Which of the crystals of space group P2/m has the volume per atom we need

This search covers 14 crystals of space group P2/m and looks for a volume per atom of 10.442 Å³ within 0.800 Å³, using PET-MAD-S 1.6 as implemented in UPET for one candidate after another. Each candidate's mean atomic mass is known in advance and given below.

| candidate | mean atomic mass (u) |
|---|---|
| KSc2AgTe4 | 93.41 |
| AlSbP2F2 | 41.45 |
| Pb6SeS5 | 123.54 |
| TiTaMo2 | 105.18 |
| Si3GeO8 | 23.74 |
| Pb4Te2SeS | 149.38 |
| YSc4GaN6 | 35.21 |
| YSc4AlN6 | 31.65 |
| BaSiF6 | 34.93 |
| HfTi3O8 | 37.51 |
| YSc4InN6 | 38.97 |
| Na2LiSb3S6 | 50.88 |
| YInB2N4 | 35.17 |
| HfMo3N4 | 65.30 |

A useful guide for crystals of space group P2/m: in earlier results, a higher mean atomic mass mostly came with a larger volume per atom. We choose candidates with this in mind.

We start with Pb6SeS5, which gives 27.224 Å³. To bring the value down we choose a lower mean atomic mass: HfTi3O8 has 37.51 u and gives 10.925 Å³. That is within the tolerance, so this is the crystal we were looking for.